To find which of 11 crystals that contain ruthenium has a mean nearest-neighbour distance of 2.16 Å, within 0.02 Å, we run SevenNet-0 calculations in SevenNet on one candidate at a time.

The mean atomic mass of every candidate is already known:

```
candidate    structure  mean atomic mass (u)
CoIrRu            P3m1                117.41
TiRu3O8           Immm                 39.92
BaRu2PbO6       P4/mmm                 64.27
Ni3RuSi2         P-3m1                 55.55
Sr3ZrRuO7         I4mm                 47.26
TiTa2Nb2Ru5     P4/mmm                110.09
LaRu2Si2        I4/mmm                 79.44
CoCuPtRu          P4mm                104.66
CoPdRu2Si2       P-6m2                 70.61
NiRu              R-3m                 79.88
Al4NiIr2Ru        Cmmm                 81.52
```

For crystals that contain ruthenium, earlier results suggest that the mean nearest-neighbour distance is mostly larger when the mean atomic mass is higher. We let this guide the search.

First comes CoCuPtRu: 2.55 Å. Since the value is too high, the next candidate has a lower mean atomic mass: BaRu2PbO6 with 64.27 u, giving 2.17 Å. This is the crystal we were looking for.